To find which of 9 crystals that contain silver has a band gap of 3.332 eV within 0.070 eV, I calculated the candidates one by one with HISS in the unnamed code. The table below gives the known mean atomic mass for every candidate.

```
candidate	structure	mean atomic mass (u)
CuAg2	I4/mmm	93.10
Mg2AlAgSe4	I-42m	62.42
AgAu3	I4/mmm	174.69
CdAg2SnTe3S	Cc	107.71
CdCuAgGeTe4	I-4	108.36
Ag2HgSnTe3S	Cc	118.74
Ga2CuAgTe2SeS	P1	84.64
AgPd3	I4/mmm	106.78
FeAg2GeSe4	Pmn2_1	82.51
```

I picked the next candidate using a trend seen in earlier results for crystals that contain silver, where those with a higher mean atomic mass mostly have a smaller band gap. The first candidate is FeAg2GeSe4, whose band gap comes out as 1.628 eV. Because this is too low, I picked Mg2AlAgSe4 next, with a lower mean atomic mass (62.42 u). The calculation yields 3.350 eV. This meets the target: Mg2AlAgSe4 has 3.350 eV, and I stopped after two runs.